Tuning the band gap of In2Ge2O7 (C2/m) by pressure

For In2Ge2O7 (C2/m), the pressure is varied until the band gap is 1.994 eV within 0.020 eV. All runs use revPBE+D3(BJ) in CP2K. No settings other than 0, 2.5, 5, 7.5 and 10 GPa are available for runs.

At 0 GPa the result is 1.833 eV.

The result of the first run, made at an end of the range, is too low. Only settings on one side are left, and 5 GPa comes next, giving 2.110 eV.

The last two runs, joined by a straight line, put the target at about 2.9 GPa. The run at 2.5 GPa, nearest available, gives 1.982 eV.

That is close enough to the target, so the search stops here.

The runs, in the order in which they were carried out, are as follows.

```
pressure (GPa)	band gap (eV)
0	1.833
5	2.110
2.5	1.982
```